# Tuning the band gap of AlGaIn2N4 (P3m1) by biaxial strain in the (11-20) plane

Looking for the biaxial strain in the (11-20) plane that gives AlGaIn2N4 (P3m1) a band gap of 0.344 eV (within 0.010 eV). Using PBE in VASP. We can compute at 0, +0.5, +1 and +1.5 % and at no other settings.

At +0.5 % the value is 0.469 eV. Too high. One run does not show which way to go. Second run at 0 %: 0.531 eV. From a straight line through the last two results: about +1.51 %. Nearest setting, +1.5 %, gives 0.341 eV. That is within the tolerance. We stop here.

The runs above, listed in order:

| strain (%) | band gap (eV) |
|---|---|
| 0.5 | 0.469 |
| 0 | 0.531 |
| 1.5 | 0.341 |